### Finding the biaxial strain in the (001) plane that gives CoNiPt2 (Pmmm) a chosen mean nearest-neighbour distance

We want to find the biaxial strain in the (001) plane at which CoNiPt2 (Pmmm) has a mean nearest-neighbour distance of 2.57 Å, give or take 0.01 Å. To do so, we run calculations with PBEsol in Quantum ESPRESSO 7.5. The calculations can only be carried out at a fixed set of settings, namely -4.5, -3, -1.5 and 0 %.

The first run, at 0 %, gives 2.61 Å. With the current result too high, physics offers a clear hint: stretching a crystal usually moves its atoms apart. Following that hint, the search moves to −1.5 %, which gives 2.59 Å. Drawing a straight line through the two most recent results points to about −3.0 %. We take the closest setting, −3 %, and get 2.57 Å. This result is within the tolerance, which brings the search to an end.